Question: at which volume per atom does the band gap of SnSe (rock salt) reach 0.72 eV, within 0.02 eV? Calculations with PBE+D4 in VASP 6.6.1 are used to find out. Calculations are limited to 26.18, 27.816, 28.362 and 28.907 Å³.

Beginning with 28.362 Å³, the value comes out at 0.42 eV.

With the value below target, the next run goes to 26.18 Å³ to see the trend. It gives 0.73 eV.

Close enough to 0.72 eV. Stopped after two runs.

Exactly 0.72 eV lies at about 26.250 Å³ by interpolation between runs.